Which of the films that contain potassium has the wanted ionisation energy

Goal: find, among 13 films that contain potassium, a crystal whose ionisation energy is 4.625 eV within 0.100 eV. Calculations use PBEsol in VASP, one candidate at a time. No relaxation was part of these runs. The structures had already been relaxed with PBE. Earlier calculations already give the band gap of every candidate, listed below.

```
candidate          crystal structure    film  band gap (eV)
KClO3(100)                      Pnma  13.8 Å           5.33
KBr(001)                   rock salt  13.4 Å           4.06
KAlMo2O8(10-10)                P-3m1   9.7 Å           0.59
KYS2(11-20)                     R-3m   6.1 Å           1.77
RbKIBr(110)                   P4/mmm  14.1 Å           3.93
K2Si2Pb2O7(10-10)                P-3   9.9 Å           3.16
KScTeS(11-20)                    R3m   6.1 Å           1.09
Rb2KScH6(110)                  Fm-3m   6.5 Å           2.87
KLaTi2O6(100)                  I-42m  11.1 Å           2.32
K3P(0001)                   P6_3/mmc  15.2 Å           0.24
KTiS2(11-20)                    R-3m   3.7 Å           0.24
KBrO3(11-20)                     R3m  18.1 Å           4.06
K2PtCl6(111)                   Fm-3m  17.3 Å           1.83
```

Within films that contain potassium, earlier results mostly pair a larger band gap with a higher ionisation energy. The selection follows this.

KBr(001) is calculated first and gives 5.671 eV.

The result lies above the target, so the search moves to a smaller band gap. Rb2KScH6(110), at 2.87 eV, gives 4.402 eV.

The two most recent results, joined by a straight line, point to a band gap of roughly 3.08 eV. K2Si2Pb2O7(10-10), with 3.16 eV, is the nearest remaining candidate, and its calculation gave 4.577 eV.

This is the crystal we were looking for, so the search stops here.